Finding the strain along [010] under uniaxial stress that gives TiPt3Si3Ge (Pm) a chosen density

To find where the density of TiPt3Si3Ge (Pm) equals 10.27 g/cm³ within 0.01 g/cm³, we vary the strain along [010] under uniaxial stress and calculate each setting with PBE in VASP 6.6.1. We compute this quantity only at -2, -1, 0, +1 and +2 %.

The first run, at -2 %, gives 10.34 g/cm³. Because stretching a crystal usually lowers its density and the present value is too high, we choose -1 % as the next setting. It gives 10.31 g/cm³.

A linear estimate from the last two runs puts the target near +0.3 %, so we run at 0 %, the closest available setting, and obtain 10.27 g/cm³. With this value inside the tolerance around the target of 10.27 g/cm³, the search concludes.